### Search over pressure for a target change in volume per atom of LaAl2 (cubic Laves)

For LaAl2 (cubic Laves), the pressure is varied until the change in volume per atom comes to -7.04 %, within 0.30 %. The calculations use PBEsol in GPAW. Calculations are limited to 1.5, 3, 4.5 and 6 GPa.

The search begins at 3 GPa, which gives -3.81 %. Too high. To find the direction, a second run follows at 6 GPa, giving -7.03 %. That meets the target of -7.04 %. Search complete.